Among crystals with the half-Heusler structure: finding a crystal with a given band gap

The task was to find a crystal with a band gap of 1.02 eV, within 0.05 eV, among 12 crystals with the half-Heusler structure. Calculations used SCAN in GPAW 26.7.0, one crystal after another. The geometries came from an earlier relaxation with PBEsol.

The mean atomic mass was already known for every candidate. It is listed below.

| candidate | mean atomic mass (u) |
|---|---|
| NbCoSn | 90.18 |
| HfNiSn | 118.63 |
| AlCuIr | 94.25 |
| ScNiSb | 75.14 |
| VPtSi | 91.37 |
| AlCuAg | 66.13 |
| ZrPtGe | 119.64 |
| AlCuRu | 63.87 |
| VRuSi | 60.03 |
| TiPtSn | 120.55 |
| LuNiSb | 118.47 |
| AlGaAu | 97.89 |

Among crystals with the half-Heusler structure, a higher mean atomic mass had mostly gone with a larger band gap in earlier results. We used this to choose.

ZrPtGe was calculated first. The band gap was 1.46 eV.

The result was above the target. We chose AlGaAu, whose mean atomic mass was lower at 97.89 u. It gave 0.00 eV.

From the last two results, a straight line pointed to a mean atomic mass near 113.09 u. We took LuNiSb, whose mean atomic mass was 118.47 u. It gave 0.35 eV.

The value fell short, so we moved to a higher mean atomic mass. HfNiSn, at 118.63 u, gave 0.50 eV.

The search ended without a match. The results so far and the search rule put the wanted mean atomic mass between 118.63 u and 119.64 u. No untried candidate lay in that range. The closest result was that of ZrPtGe, at 1.46 eV.